**Finding a given minimum direct gap among crystals that contain silicon**

Goal: a minimum direct gap of 3.34 eV, within 0.20 eV, among 13 crystals that contain silicon. Method vdW-DF-C09, program SIESTA, one crystal per run. Relaxation was done separately, with PBE.

Candidates with their known mean atomic mass:

| candidate | structure | mean atomic mass (u) |
|---|---|---|
| Si3GeO8 | P4/mmm | 23.7 |
| SiC | P6_3mc | 20.0 |
| SiO2 | I4_1/amd | 20.0 |
| Si3GeO8 | R3m | 23.7 |
| TiSiC2 | P3m1 | 25.0 |
| Si2GeC3 | P3m1 | 27.5 |
| Mg2SiSnO6 | R3 | 29.1 |
| Si2SnC3 | P3m1 | 35.2 |
| SiO2 | P3_221 | 20.0 |
| SiC | R3m | 20.0 |
| Si2PbC3 | P3m1 | 49.9 |
| Si3SnO8 | R3m | 27.6 |
| SiC | zinc blende | 20.0 |

Among crystals that contain silicon, those with a higher mean atomic mass have mostly had a smaller minimum direct gap in earlier results, so the search uses mean atomic mass as a guide. Began with Si3GeO8 (R3m), which gives 4.56 eV. Too high, so the search moves to a higher mean atomic mass. Mg2SiSnO6, with 29.1 u, gives 3.37 eV. This crystal fits. No further candidates checked.